This brief looks for the strain along a shortest lattice vector under uniaxial stress at which BiSbTe3 (single layer) has a band gap of 0.65 eV, to within 0.01 eV. The calculations use PBEsol+D3(BJ) and are run with VASP. Before these calculations, all structures were relaxed with PBEsol. For reference, the available settings are 0, +1, +2 and +4 %, and no others.

A first run is made at 0 %. The result is 0.76 eV. A value above the target at the outermost setting leaves settings on one side only. The next, +1 %, yields 0.71 eV.

A straight line through the last two runs reaches the target at about +2.2 %. The nearest available setting is +2 %, which gives 0.65 eV. With this, the target of 0.65 eV is reached within the tolerance, and no further runs are needed.